## The electron affinity of Sb2Te3 (single layer) as a function of biaxial strain in its plane

The aim was to find the biaxial strain in its plane at which the electron affinity of Sb2Te3 (single layer) came to 4.26 eV, within 0.02 eV. The runs used LDA in VASP. Only a fixed set of settings was available for the simulations: -1, -0.5, 0, +0.5 and +1 %.

The first run, at 0 %, gave 4.45 eV. That was too high, and a single run could not show which way to go, so a second run followed at -0.5 %. It gave 4.36 eV.

Drawing a straight line through the two latest results suggested about -1.06 %. The nearest setting, -1 %, gave 4.27 eV. This matched 4.26 eV closely enough, and the search was complete.